At which pressure does the lattice parameter c of Ti2SnPbO6 (P4/mmm) come to 7.9004 Å, within 0.0030 Å? This question is answered here with MACE-MPA-0 calculations in MACE 0.3.16. Only the settings 0, 1.5, 3 and 4.5 GPa were available for the runs.

A first run was made at 0 GPa and gave 7.9212 Å. Physics gives a clear hint here: pressure usually shortens the lattice parameters. With the value too high, the next setting to try was 3 GPa, and it produced 7.8798 Å. Drawing a straight line through the last two results, the target would be reached at about 1.5 GPa. The closest setting available is 1.5 GPa, and it gives 7.9001 Å. This meets the target of 7.9004 Å within the tolerance, which brought the search to an end.